We seek, among 8 crystals of space group Cm, a crystal whose minimum direct gap equals 1.64 eV to within 0.08 eV. Each candidate is computed in turn with SCAN in VASP. Prior to these calculations, the geometries were relaxed using r2SCAN.

The mean atomic mass of each candidate is already known and listed below.

| candidate | mean atomic mass (u) |
|---|---|
| AlIn3As4 | 84 |
| Ge3Sn2Se4S | 80 |
| B6PN5 | 14 |
| AlIn3P4 | 62 |
| Al3InSb3As | 79 |
| AlIn3N4 | 53 |
| AlGa2As2P | 58 |
| ScAl3N4 | 23 |

Among crystals of space group Cm, a higher mean atomic mass has mostly gone with a smaller minimum direct gap in earlier results. The choice of candidates follows this trend.

Starting with ScAl3N4 yields 4.38 eV. Since the value is too high, Al3InSb3As is tried next, having a higher mean atomic mass of 79 u. It yields 0.56 eV. Next comes AlIn3P4, whose mean atomic mass of 62 u is closest to the linear estimate of 63 u. Its result is 1.55 eV. From a straight line through the two latest points, the target lies near a mean atomic mass of 60 u. We calculate AlGa2As2P, at 58 u, and obtain 1.65 eV. This crystal is the one sought, and the search ends after four runs.